For Nb3Sb (Pm-3n), the biaxial strain in the (001) plane is sought that gives a volume per atom of 18.34 Å³ to within 0.04 Å³. Each setting is evaluated with PBEsol in VASP 6.6.1. Because the runs were restricted to -1.6, -0.8, 0, +0.8 and +1.6 %, intermediate settings are not considered here.

The search begins at 0 %, where the result is 17.93 Å³. Given that stretching a crystal usually gives it more volume, and that the present value is too low, the setting +1.6 % follows. Its result is 18.31 Å³. This lies within the tolerance, and the search ends.